A target mean nearest-neighbour distance among crystals that contain thallium

A mean nearest-neighbour distance of 2.2959 Å, within 0.0500 Å, is sought among 15 crystals that contain thallium. Candidates are calculated one after another with PBE in VASP 6.6.1. The mean atomic mass of each candidate is already known. It is listed below.

| candidate | structure | mean atomic mass (u) |
|---|---|---|
| TlReS4 | I4_1/amd | 86.5 |
| Cs2MnTlF6 | Fm-3m | 63.9 |
| In2TlP3 | I-4m2 | 87.8 |
| ZnTl2Br4 | P2_1 | 113.4 |
| TlAuO2 | P6_3/mmc | 108.3 |
| CsTlPb2F6 | R3 | 86.6 |
| ZnGaTlO4 | R3m | 57.6 |
| Tl3BrCl2 | P-6m2 | 127.3 |
| Lu2ScTl9 | P-3m1 | 186.2 |
| TlCl | CsCl type | 119.9 |
| TlCdCl3 | cubic perovskite | 84.6 |
| InTlSeS | P4/mmm | 107.6 |
| Tl2Ru | I4_1/amd | 169.9 |
| CsTlBrF | P4mm | 109.0 |
| Tl2Ag2AsCl | Pmn2_1 | 122.5 |

In crystals that contain thallium, the mean atomic mass and the mean nearest-neighbour distance mostly rise together, as earlier results show. Those with a higher mean atomic mass thus tend to have a larger mean nearest-neighbour distance. This guided the search.

The first candidate is ZnGaTlO4. Its mean nearest-neighbour distance is 2.0269 Å. This lies below the target. A higher mean atomic mass is needed. TlCdCl3 has 84.6 u and gives 2.8451 Å. By a linear estimate, the target lies at a mean atomic mass of about 66.5 u. The nearest candidate left is Cs2MnTlF6 (63.9 u). It gives 2.3117 Å. The crystal meets the condition. The search took three runs.